**Finding the strain along [100] under uniaxial stress at which Al2CuRu (Cmme) reaches a target density**

The question here is at which strain along [100] under uniaxial stress the density of Al2CuRu (Cmme) reaches 6.78 g/cm³, within 0.01 g/cm³. Calculations with vdW-DF-C09 in SIESTA are used to answer it. Within this work, runs are possible at -2.4, -1.2, 0, +1.2 and +2.4 % and at no other settings.

At -2.4 %, the first run yields 6.93 g/cm³. It is known that stretching a crystal usually lowers its density. With the present value too high, the next run therefore uses -1.2 %, which yields 6.88 g/cm³.

According to a linear estimate from the last two runs, the target lies near +1.2 %. The closest available setting, +1.2 %, gives 6.78 g/cm³. The tolerance is satisfied at this point, which concludes the search.